We want to know at what biaxial strain in the (001) plane the band gap of SiGe3O8 (P2) comes to 2.03 eV, give or take 0.01 eV. To find out, we run PBE in VASP. You can pick from -1, -0.5, 0, +0.5 and +1 %, and no other settings are possible for the runs.

The first setting is 0 %, which gives 2.16 eV.

Since the value is too high and one run gives no direction, we try -1 % next, which gives 2.31 eV.

A straight line through the last two runs reaches the target at about +0.87 %. The nearest setting available is +1 %, which gives 2.03 eV.

This value is close enough to the target, and we stop after three runs.